**A crystal with a given elastic constant C44 among crystals of space group P4/mmm**

Target: an elastic constant C44 of 125 GPa, within 4 GPa. Candidates: 9 crystals of space group P4/mmm. Each is calculated with SevenNet-l3i5 in SevenNet, one at a time.

The table below lists the mean nearest-neighbour distance of each candidate from earlier calculations.

| candidate | mean nearest-neighbour distance (Å) |
|---|---|
| Sr2CaTa3O9 | 2.19 |
| HfWCN | 2.16 |
| YCd4AsO4 | 2.35 |
| BaTaNO2 | 2.24 |
| SrCaFe2O6 | 2.09 |
| YCd4BiO4 | 2.37 |
| YCd4SbO4 | 2.36 |
| ScAlN2 | 2.17 |
| SrZrAl2O6 | 2.00 |

Earlier data on crystals of space group P4/mmm show a trend. A larger mean nearest-neighbour distance mostly comes with a lower elastic constant C44.

The first candidate is HfWCN. Its elastic constant C44 comes out at 48 GPa. To bring the value up, a crystal with a smaller mean nearest-neighbour distance is chosen. This is SrZrAl2O6 (2.00 Å), which gives 123 GPa. This crystal matches the target. No further candidates are needed.